Which of these 9 crystals that contain lanthanum has a bulk modulus of 153.2 GPa, within 4.0 GPa? We calculate the bulk modulus for one candidate at a time, using PBE in VASP.

Earlier calculations give us the mean nearest-neighbour distance of every candidate, listed here:

| candidate | structure | mean nearest-neighbour distance (Å) |
|---|---|---|
| LaPd3 | Cu3Au type | 2.9912 |
| La2ZnAu | P4/mmm | 3.2684 |
| LaB6 | Pm-3m | 1.8584 |
| LaZn2 | cubic Laves | 2.9924 |
| KLaZr2O6 | P4/mmm | 2.2389 |
| LaTl3 | Cu3Au type | 3.4661 |
| NaLaAsI | P4/mmm | 3.0831 |
| La2Be3P4 | P-6m2 | 2.3026 |
| NaLaSO | P4/nmm | 2.5679 |

We can use a trend seen in earlier results for crystals that contain lanthanum. Those with a larger mean nearest-neighbour distance mostly have a lower bulk modulus, which tells us where to look.

1. The first candidate is NaLaSO, which gives 57.4 GPa.
2. To bring the value up, we go to a crystal with a smaller mean nearest-neighbour distance: LaB6, at 1.8584 Å. This gives 174.5 GPa.
3. We are above the target, which points to a larger mean nearest-neighbour distance. The next candidate is KLaZr2O6, with a mean nearest-neighbour distance of 2.2389 Å, and it gives 155.3 GPa.

The result for KLaZr2O6 is 155.3 GPa, which meets the target. We can stop here, after three runs.